## Determination of the biaxial strain in the (001) plane at which Ge (P4_32_12) attains a target volume per atom

It was to be determined at which biaxial strain in the (001) plane the volume per atom of Ge (P4_32_12) comes to 20.87 Å³ within 0.02 Å³. Calculations were performed with VASP at the r2SCAN+rVV10 level. Runs are available at -0.5, 0, +0.5 and +1 % only.

The first run, at 0 %, gave 20.73 Å³.

A value that is too low has been obtained up to this point. Since stretching a crystal usually gives it more volume, the setting +0.5 % is selected next, and the result is 20.87 Å³.

This lies within the tolerance, and the search is ended.